We want a crystal among 12 sheets that contain niobium whose work function is 7.245 eV to within 0.080 eV. Each candidate is calculated separately with PBEsol in GPAW 26.7.0. Earlier calculations give the mean nearest-neighbour distance of each candidate:

```
candidate  mean nearest-neighbour distance (Å)
TaNbSe2O2                                2.248
TaNbSb2S8                                2.475
NbWTe3S                                  2.578
NbSeS                                    2.498
Nb4Se5S3                                 2.502
Nb4Se3S5                                 2.484
NbVSe2S2                                 2.420
NbTeS                                    2.561
Nb3MoO8                                  2.040
Nb2Te2SeS                                2.566
NbWO4                                    2.023
Nb2CO2                                   2.099
```

Earlier calculations on sheets that contain niobium show mean nearest-neighbour distances and work functions mostly moving in opposite directions: a larger mean nearest-neighbour distance tends to come with a smaller work function. The search relies on this.

We begin with Nb2Te2SeS. Its work function comes out as 5.094 eV.

The last result is below the target, so NbWO4 follows, whose mean nearest-neighbour distance of 2.023 Å is smaller. It yields 7.213 eV.

The result meets the target, so this crystal ends the search.